# Finding the pressure that gives ZrGePb2N4 (Cm) the lattice parameter b we want

The question here is at which pressure the lattice parameter b of ZrGePb2N4 (Cm) reaches 5.64 Å, within 0.02 Å. We'll answer it with PBEsol calculations in VASP 6.6.1. The runs are limited to 0, 5, 10, 15 and 20 GPa, with nothing in between.

Our first run is at 0 GPa, and it comes out at 5.93 Å. We know that pressure usually shortens the lattice parameters. With the current value too high, the sensible next step is 5 GPa, and that gives 5.82 Å. A linear estimate based on the last two runs says about 13.2 GPa. The nearest setting we have is 15 GPa, giving 5.63 Å. This result meets the target within the tolerance, and with three runs made, we're finished.